### A crystal with a target maximum zone-centre phonon frequency without LO shift among crystals of three elements

Among 11 crystals of three elements, a crystal with a maximum zone-centre phonon frequency without LO shift of 343.7 cm⁻¹ is sought, with a tolerance of 20.0 cm⁻¹. Each candidate is calculated in turn, using PET-OMat-S in UPET.

Earlier calculations give the mean nearest-neighbour distance of every candidate. These values are collected in the table below.

```
candidate          mean nearest-neighbour distance (Å)
Co3RuSi8 (Cmmm)                                  2.339
Ta3SbO10 (Pmm2)                                  1.944
Zr2NiPt (Amm2)                                   2.725
Hf2W2N5 (C2/m)                                   2.113
SiPbC2 (R3m)                                     1.985
HfSiO4 (I4_1/amd)                                1.720
TiFeB2 (Pmn2_1)                                  2.001
Mn2AlSb (P2_1)                                   2.556
CaCoF6 (R-3m)                                    1.896
HfTiS4 (Pc)                                      2.450
V2CdC2 (P4mm)                                    2.039
```

The choice of candidates rests on earlier results for crystals of three elements. In these, the maximum zone-centre phonon frequency without LO shift is mostly lower where the mean nearest-neighbour distance is larger. The search starts with Zr2NiPt, which gives 186.1 cm⁻¹. Since the result is too low, HfTiS4 is chosen next for its smaller mean nearest-neighbour distance of 2.450 Å. It yields 373.5 cm⁻¹. A straight line through the last two points indicates a mean nearest-neighbour distance of about 2.494 Å, and Mn2AlSb, whose mean nearest-neighbour distance of 2.556 Å is the nearest among the rest, returns 334.6 cm⁻¹. The target was 343.7 cm⁻¹, and this result lies within the tolerance. This crystal is therefore the one that was sought.